# Target uniaxial stress for GaHgCl4 (P-1) and the strain along [100] under uniaxial stress that yields it

Search for GaHgCl4 (P-1): at what strain along [100] under uniaxial stress is the uniaxial stress equal to 0.25 GPa, within 0.03 GPa? Each run is an HSE06+D3 calculation in VASP. Runs are available only at -2.4, -1.2, +1.2 and +2.4 %.

Starting at -2.4 % gives -0.33 GPa. So far the value is too low. The search moves to -1.2 % because more stretching needs more tensile stress. Result: -0.15 GPa. By a straight line through the last two results, the target lies near +1.5 %. So the next run is at +1.2 %. It gives 0.14 GPa. A straight line through the last two runs reaches the target at about +2.1 %. The nearest setting available is +2.4 %. It gives 0.26 GPa. This is within the tolerance. The search ends.

Runs, in the order made:

```
strain (%),uniaxial stress (GPa)
-2.4,-0.33
-1.2,-0.15
1.2,0.14
2.4,0.26
```